# Search over thickness of a film with (100) faces for a chosen net spin moment per atom of FeNi (C2/m)

For FeNi (C2/m), the thickness of a film with (100) faces is sought at which the net spin moment per atom comes to 1.674 μB (within 0.004 μB). Calculations with PBE in the unnamed code were used for this. It should be kept in mind that calculations are possible at 4.1, 8.3, 12.4 and 16.5 Å and at no other settings.

The first run, at 16.5 Å, gives 1.657 μB. 12.4 Å was taken next, giving 1.676 μB. This follows because the first run, made at an extreme setting, was too low, so only settings on one side were left. That lies within the tolerance, and no further runs were needed.